Screening crystals of space group P-43m by volume per atom

The task is to find which of 14 crystals of space group P-43m has a volume per atom of 15.5 Å³, to within 0.9 Å³. Calculations with PBE in Quantum ESPRESSO give the volume per atom of one candidate at a time. For every candidate, the mean atomic mass is available beforehand and appears in the table below.

```
candidate   mean atomic mass (u)
Zn4SO3                      42.7
Nb4GeC3                     60.0
InB3P4                      33.9
Al3InP4                     40.0
Al3InAs4                    61.9
Ge3Sn5                     101.4
SiSn7                      107.4
Al3InN4                     31.5
Ga3AlN4                     36.5
SiGe7                       67.1
V3Co4MoSi4                  49.7
ZnCd3Te4                   114.1
Al3InSb4                    85.4
KLi7O4                      12.6
```

The search draws on a trend among crystals of space group P-43m: in earlier results, those with a higher mean atomic mass mostly show a larger volume per atom.

We begin with Ge3Sn5 and obtain 31.5 Å³. That is too high, so the next candidate has a lower mean atomic mass: Zn4SO3, at 42.7 u. It gives 14.0 Å³. The linear estimate from the two latest results points to a mean atomic mass near 47.7 u. The closest remaining candidate is V3Co4MoSi4, at 49.7 u, which yields 13.5 Å³. The calculation for V3Co4MoSi4 departs from the target instead of approaching it. Other factors besides the mean atomic mass clearly play a part, and the search proceeds. Since the value is too low, the search moves to Al3InAs4, whose mean atomic mass is higher at 61.9 u. Its result is 24.9 Å³. From the last two results, a linear estimate places the target at a mean atomic mass of about 51.8 u. We choose Nb4GeC3, whose mean atomic mass of 60.0 u is nearest, and obtain 16.4 Å³. This matches the target of 15.5 Å³, and the search stops after five runs.